**Finding a target mean nearest-neighbour distance among crystals that contain nitrogen**

We look for a crystal with a mean nearest-neighbour distance of 1.86 Å, allowing 0.02 Å, among 15 crystals that contain nitrogen. One candidate at a time is calculated with SevenNet-0+D3(BJ) in SevenNet 0.13.0. The following table gives the known mean atomic mass of every candidate.

| candidate | structure | mean atomic mass (u) |
|---|---|---|
| ZrSi5N8 | F-43m | 24.6 |
| SiGe3N4O2 | P1 | 33.4 |
| HfSi2GeSn2N8 | Cm | 46.9 |
| LiNO3 | R-3c | 13.8 |
| ScGaN2 | P3m1 | 35.7 |
| Ca2NF | P-3m1 | 28.3 |
| Ga3InN4 | P3m1 | 47.5 |
| Y3AlGaIn3N8 | Cm | 51.2 |
| Y2ScGaN4 | R-3m | 43.6 |
| Mg4Zr2SiSnN8 | P1 | 33.7 |
| AlIn2PN2 | Cm | 52.6 |
| Zn4Si3GeN8 | P1 | 33.2 |
| YInN2 | P2_1/m | 57.9 |
| Si5SnN8 | F-43m | 26.5 |
| Sc6AlN7 | Immm | 28.2 |

Within crystals that contain nitrogen, the mean nearest-neighbour distance has mostly been larger where the mean atomic mass is higher, according to earlier results. This rule, limited to crystals that contain nitrogen, steers the choice of candidates. We begin with Ga3InN4. Its mean nearest-neighbour distance comes out as 1.97 Å. The value is too high. A lower mean atomic mass should help, so HfSi2GeSn2N8 (46.9 u) is next. Its result is 1.91 Å. Since the result lies above the target, we turn to a crystal with a lower mean atomic mass. This is Y2ScGaN4, at 43.6 u, and it gives 2.28 Å. This is a step in the wrong direction. For Y2ScGaN4 the mean atomic mass did not predict the result well, which shows that other factors matter too. The search goes on. Since the result lies above the target, we turn to a crystal with a lower mean atomic mass. This is ZrSi5N8, at 24.6 u, and it gives 1.86 Å. That is within the tolerance of the target, and this crystal is the one we wanted.